Screening crystals that contain aluminium for a target minimum direct gap

I want to find which of the 11 crystals that contain aluminium reaches a minimum direct gap of 1.123 eV, within 0.090 eV. To answer this I calculate one candidate at a time with r2SCAN in GPAW. The crystal structures were relaxed beforehand with PBE.

The mean atomic mass of each candidate is known in advance, as listed here.

```
candidate	structure	mean atomic mass (u)
ScAlIn2N4	P3m1	44.70
Al5GaN6	R3	24.06
AlGa3As2P2	Amm2	55.99
AlGa3Cu4O8	P-3m1	38.65
Al2InAs3	Cmc2_1	65.59
AlBAs2	P3m1	46.91
Al4SbAs3	P-43m	56.81
AlGaInN3	Imm2	42.26
AlInO3	R32	37.96
Al4AsP3	Cm	34.47
Al2GaAs3	Imm2	58.08
```

Earlier results for crystals that contain aluminium show that those with a higher mean atomic mass mostly have a smaller minimum direct gap. This relation guides the choice among the candidates.

First run: AlGaInN3, giving 1.659 eV.

The value lies above the target, which points to a higher mean atomic mass. The next candidate is AlBAs2, with 46.91 u, and it yields 0.474 eV.

A linear estimate from the last two results points to a mean atomic mass near 44.36 u. The closest remaining crystal is ScAlIn2N4, at 44.70 u, which gives 1.211 eV.

This is the crystal I was looking for, so the search ends here.